Which of the crystals that contain titanium has the wanted formation energy

Which of 9 crystals that contain titanium has a formation energy of −0.60 eV/atom, within 0.09 eV/atom? The formation energy is calculated with SevenNet-l3i5 in SevenNet, one candidate at a time. Earlier calculations give the mean nearest-neighbour distance for each candidate, as listed below.

| candidate | structure | mean nearest-neighbour distance (Å) |
|---|---|---|
| TiVC2 | Imma | 2.11 |
| LaTi2BiO6 | P4/mmm | 2.13 |
| Ti4TaAlGa4 | C2/m | 2.79 |
| TiAlNi2 | Heusler | 2.55 |
| HfTiSiC | R3m | 2.32 |
| Ti4Al7Co | Imm2 | 2.68 |
| TiCrN2 | Pmm2 | 2.06 |
| ZrHf2TiO8 | I-4 | 1.98 |
| Ti2Sn | P6_3/mmc | 2.77 |

In earlier results for crystals that contain titanium, crystals with a larger mean nearest-neighbour distance mostly show a higher formation energy, and the candidates are chosen accordingly.

For the first candidate, Ti4Al7Co, the result is −0.45 eV/atom. TiAlNi2 follows, as its mean nearest-neighbour distance of 2.55 Å is smaller and the last result was too high. The result is −0.65 eV/atom. The search is complete, since this crystal's result is within the tolerance.